Which of 9 crystals that contain boron has a minimum direct gap of 0.8 eV, within 0.1 eV? We calculate the minimum direct gap with LDA in SIESTA, one candidate at a time. All structures enter these calculations after a prior relaxation with rVV10.

We know the mean atomic mass of all candidates in advance, as the table below shows.

| candidate | structure | mean atomic mass (u) |
|---|---|---|
| AlBN2 | Amm2 | 16 |
| AlBAs2 | Amm2 | 47 |
| GaB3P2N2 | Pmm2 | 24 |
| AlGaBN3 | P-3m1 | 25 |
| AlBN2 | Pmma | 16 |
| AlBP2 | Amm2 | 25 |
| ScBN2 | Cm | 21 |
| AlB5P6 | P-62m | 22 |
| AlB5N6 | P-6m2 | 14 |

The choice of the next candidate follows a trend seen in earlier results for crystals that contain boron: a higher mean atomic mass mostly comes with a smaller minimum direct gap.

For AlB5N6, our first candidate, the calculation yields 3.2 eV. This result is too high, so we turn to a crystal with a higher mean atomic mass: AlGaBN3, whose mean atomic mass is 25 u. It gives 1.8 eV. Since the result exceeds the target, the next candidate has a higher mean atomic mass. We take AlBAs2 (47 u) and find 0.8 eV. The crystal therefore satisfies the condition, and the search stops here.